At which biaxial strain in the (100) plane does the volume per atom of WMo7 (P2/m) reach 15.35 Å³, within 0.04 Å³? LDA calculations in VASP 6.6.1 answer this. Runs are possible at -2.4, -1.2, 0, +1.2 and +2.4 %, and at no other setting.

The first run, at 0 %, gives 15.19 Å³. We know that stretching a crystal usually gives it more volume. With the current value too low, this points to +2.4 %, which yields 15.57 Å³. Through the last two results, a straight line hits the target near +1.0 %. At +1.2 %, the nearest setting we can use, we get 15.37 Å³. With this run the target 15.35 Å³ is met within the tolerance. The search is complete after three runs.